Using rVV10 in the unnamed code, the strain normal to the plane of Pt2Si3Sn2C3 (P3m1) is calculated at several values of the biaxial strain in the (11-20) plane until it comes to −1.3 %, within 0.2 %. The available settings are -2.4, -1.2, +1.2 and +2.4 %. Runs at other values are not possible.

Run 1 is at −2.4 %. It gives 2.1 %. Current value: too high. Because a crystal that is stretched in a plane usually gets thinner across it, the search moves toward +1.2 %. Result: −1.2 %. The result falls within the tolerance. No further runs are needed.